# Finding the biaxial strain in the (001) plane for a set band gap in LiYO2 (P2_1/c)

Runs with PBE in CP2K 2026.2 determine the biaxial strain in the (001) plane at which LiYO2 (P2_1/c) has a band gap of 4.153 eV, within 0.010 eV. Only the settings -2.4, -1.2, 0, +1.2 and +2.4 % are available for this search.

Starting at 0 %, the calculation gives 4.219 eV. Too high so far. Since one run cannot show the direction, the search tries −2.4 % next, which gives 4.332 eV.

A straight line through the two latest results meets the target near +1.4 %. The closest available setting is +1.2 %, which gives 4.157 eV. This lies within the tolerance, so the search stops here.